Calculations with GPAW at the PBE0@PBE level were used to find the strain along [100] under uniaxial stress for which the band gap of TaNbBi2O8 (Pm) lies within 0.01 eV of 4.09 eV. All structures had first been relaxed using PBEsol. Only a fixed set of settings could be run, namely -3, -1.5, 0, +1.5 and +3 %.

My first calculation was made at +1.5 % and gave 4.19 eV. The value was too high. Since one run alone does not indicate the direction, a second run followed at 0 %, giving 4.15 eV. That step moved toward the target without reaching it. The next run, further on at −1.5 %, gave 4.12 eV. From a straight line through the previous two runs, I estimated about −3.0 %. The nearest setting available was −3 %, where the value came out as 4.10 eV. This falls within the tolerance, and the search was complete.